In this part I wanted to find out at which pressure the density of In2PTe (Imma) reaches 6.6 g/cm³, within 0.1 g/cm³. To answer this I ran calculations with LDA in CP2K. I could only run the calculations at 0, 2, 4, 6 and 8 GPa.

The first calculation was at 0 GPa, and the result was 6.3 g/cm³.

The value so far was too low. Since pressure raises the density, I moved to 2 GPa, which gave 6.6 g/cm³.

That is close enough to the target of 6.6 g/cm³, and the search ended after two runs.